**Search among crystals that contain lithium for a given volume per atom**

Task: among 15 crystals that contain lithium, find one with a volume per atom of 22.13 Å³, within 0.50 Å³. Method: MACE-MPA-0. Program: MACE. One candidate per run. The table gives the known mean atomic mass of each candidate.

```
candidate   structure  mean atomic mass (u)
LiBiSe2          R-3m                 93.47
LiMnPO4          Pnma                 22.41
Li4SO3           P3m1                 13.48
LiYSe2           R-3m                 63.45
Li3ClO          Pm-3m                 14.45
SrLi2Ta2S7     I4/mmm                 57.32
Li2BiPO6           R3                 34.98
Li2NbBiO6        Amm2                 41.18
Ca2LiGaO4      P4/mmm                 27.60
Li5TiAs2N      P4/mmm                 27.38
LiAl7           P-6m2                 24.48
Li4SiGeO6          Cm                 18.71
Li2AlGaO4        C2/m                 21.82
Li2NbCr3O8       R-3m                 27.91
Li2PbO2          C2/c                 50.62
```

The choice uses a trend seen before in crystals that contain lithium. Crystals of this kind with a higher mean atomic mass mostly have a larger volume per atom. First candidate: Li4SiGeO6. Its volume per atom comes out at 10.69 Å³. This is too low. The next choice is LiYSe2, whose mean atomic mass is higher, at 63.45 u. It gives 23.43 Å³. A straight line through the last two results puts the target at a mean atomic mass of about 58.88 u. Of the candidates left, SrLi2Ta2S7 comes nearest with 57.32 u, and it gives 21.85 Å³. It matches 22.13 Å³ within the tolerance. The search ends with this crystal.